### Target electron affinity in films with (11-20) faces: candidate search

Search among 11 films with (11-20) faces for an electron affinity of 4.090 eV, within 0.050 eV. Method: PBE+D3(BJ) in GPAW 26.7.0, one candidate per run. Geometry relaxation was done separately, with PBEsol. Earlier calculations give the following values of band gap for the candidates.

| candidate | crystal structure | film | band gap (eV) |
|---|---|---|---|
| SrBiSbO6(11-20) | P312 | 10.9 Å | 1.092 |
| AlGa2SbAs2(11-20) | P3m1 | 8.2 Å | 0.842 |
| In3As2P(11-20) | P3m1 | 8.5 Å | 1.110 |
| Al3GaO6(11-20) | R-3 | 4.8 Å | 2.896 |
| MgCdTe2(11-20) | P3m1 | 9.1 Å | 2.113 |
| Ca2BrCl3(11-20) | P-6m2 | 11.8 Å | 4.084 |
| BeCdSeS(11-20) | R3m | 3.9 Å | 2.996 |
| Al3Sb2As(11-20) | P3m1 | 10.6 Å | 0.551 |
| AlGa2BAs4(11-20) | P3m1 | 9.6 Å | 0.874 |
| GaSb(11-20) | wurtzite | 6.5 Å | 0.522 |
| NaSbTe2(11-20) | R-3m | 10.9 Å | 0.553 |

For films with (11-20) faces, earlier results indicate that electron affinities mostly fall as band gaps rise. Candidates are chosen accordingly.

GaSb(11-20) is calculated first: 4.241 eV.

A candidate with a larger band gap should bring the value down. The next one is AlGa2BAs4(11-20), whose band gap is 0.874 eV, and it gives 4.110 eV.

This crystal is the one sought. Search complete.